Calculations with PBE in VASP were made to find at which strain along [110] under uniaxial stress the uniaxial stress of Ga4AsP3 (P-43m) would come to 1.9 GPa, with a tolerance of 0.3 GPa. Calculations could be performed at -2.4, -1.2, +1.2 and +2.4 %, and at these settings alone.

The first run, at +1.2 %, gave 1.4 GPa.

The current result was too low. As more stretching needs more tensile stress, the setting was moved to +2.4 %, where the value came out at 2.8 GPa.

+1.2 % and +2.4 % were neighbouring settings, and the target of 1.9 GPa lay between their results, yet neither came within the tolerance. The closer was +1.2 %, with 1.4 GPa. A straight line between the two results reached the target at about +1.6 %.